Search over biaxial strain in the (10-10) plane for a target density in ZnGeO3 (R-3)

For ZnGeO3 (R-3), we searched for the biaxial strain in the (10-10) plane at which the density equals 5.881 g/cm³ to within 0.007 g/cm³, using PBE as implemented in CP2K. Runs could be performed only at -1, -0.5, 0, +0.5 and +1 %.

We started at 0 %, which gives 5.923 g/cm³. At this point the value is too high. It is known that stretching a crystal usually lowers its density. Following this, we chose +0.5 %, which gives 5.886 g/cm³. The result falls within the tolerance, which completes the search after two runs.